Among 9 crystals of space group C222, I searched for one with a band gap of 5.24 eV, within 0.20 eV. The calculations used r2SCAN in GPAW, one candidate per run. The crystal structures had been relaxed beforehand with PBE, a different method from the one used here. The mean atomic mass is already known for each candidate. Here it is:

```
candidate   mean atomic mass (u)
Ta2NbGe6                    99.0
Al8Cu2PtIr                  60.9
Si2GeO6                     25.0
ZrTi3O8                     30.2
ZrHf3O8                     62.9
Zr2HfNbS8                   59.2
ZrGe3O8                     36.4
HfTiNb2Ge8                  82.8
Ti2GeO6                     29.4
```

Among crystals of space group C222, a higher mean atomic mass mostly goes with a smaller band gap. That is what earlier results show. It guided my choice here.

The search began with ZrHf3O8. That gives 4.80 eV. The value is too low. Next came Zr2HfNbS8, with a lower mean atomic mass of 59.2 u. That gives 0.00 eV. Zr2HfNbS8 took the result further from the target. That shows the mean atomic mass is only a rough guide. Since the value lies below the target, we turn to a crystal with a lower mean atomic mass, namely Si2GeO6 with 25.0 u, and obtain 5.19 eV. That settles it, after three runs in total.